Volume per atom of ZnSiP2 (I-42d) versus share of P replaced by As: search for a target value

We search for the share of P replaced by As that brings the volume per atom of ZnSiP2 (I-42d) to 19.31 Å³, within 0.10 Å³, using PBEsol calculations in VASP 6.6.1. Only the settings 0, 25, 50, 75 and 100 % are accessible to the calculations.

We start at 50 % and obtain 20.00 Å³. This lies above the target. To find the direction, a second run is made at 25 %, which gives 19.35 Å³. With the target of 19.31 Å³ met within tolerance, no further run is needed. The search took two runs.